What biaxial strain in the (010) plane puts the in-plane stress of Cd3Te2Se (Imm2) at 0.90 GPa? Within 0.10 GPa is good enough. We try settings one by one with PET-MAD-S 1.6 in UPET 0.3.1. We can't pick any setting we like. We can run at -1.5, -0.75, +0.75 and +1.5 %, and only there.

First run: +0.75 %. Result: 0.52 GPa. Right now we are too low. Here is the physics: more stretching needs more tensile stress. That points to +1.5 %. The result is 0.97 GPa.

That is inside the tolerance. We end the search after two runs. Interpolating between runs, exactly 0.90 GPa would come at roughly +1.383 %.